At which thickness of a film with (11-20) faces does the band gap of MgZn2O3 (P3m1) reach 1.86 eV, within 0.01 eV? We answer this with LDA calculations in Quantum ESPRESSO 7.5. Runs can be performed at 4.8, 6.4, 8 and 9.6 Å, but not at any intermediate setting.

At 9.6 Å, the first result is 1.67 eV. A value that is too low at an end setting leaves only one direction open. Moving that way, we try 6.4 Å next and find 1.86 eV. This is within the tolerance, so the search ends here after two runs.